The task is to find the pressure at which BAs (zinc blende) has a change in volume per atom of −7.9 %, within 0.4 %. The runs use PBEsol in Quantum ESPRESSO 7.5. The set of possible settings is fixed. It consists of 4, 8, 12 and 16 GPa.

A first calculation at 12 GPa yields −7.1 %. The result exceeds the target. To find the direction, a second run is made at 16 GPa. Result: −9.0 %. The search ends without a match. The target −7.9 % falls between the results for 12 GPa and 16 GPa, two neighbouring settings. Neither lies within the tolerance. 12 GPa comes closest, at −7.1 %. Linear interpolation puts the target near 13.7 GPa.